## Screening crystals of the NiAs type by their maximum zone-centre phonon frequency without LO shift

Our task is to find a crystal. It should have a maximum zone-centre phonon frequency without LO shift of 153 cm⁻¹, within 10 cm⁻¹. The candidates are 11 crystals of the NiAs type, and we calculate them one by one with PET-OMat-S in UPET.

Here is a table of the volume per atom for all candidates. The values come from earlier calculations.

```
candidate  volume per atom (Å³)
TiSn                       22.2
CoTe                       17.5
CoCu                       11.3
WN                         10.2
NiSb                       17.5
RhSn                       19.6
CoPt                       13.6
TaCu                       16.4
GaAs                       19.7
MoN                        10.0
CrN                         8.2
```

The volume per atom is a good guide here. For crystals of the NiAs type, earlier results show that a larger volume per atom mostly means a lower maximum zone-centre phonon frequency without LO shift. We choose candidates with this in mind.

We start with RhSn. The calculation gives 189 cm⁻¹. This result is too high. So we pick a crystal with a larger volume per atom. We choose GaAs, whose volume per atom is 19.7 Å³. It gives 155 cm⁻¹. This crystal is the one we wanted. The search ends after two runs.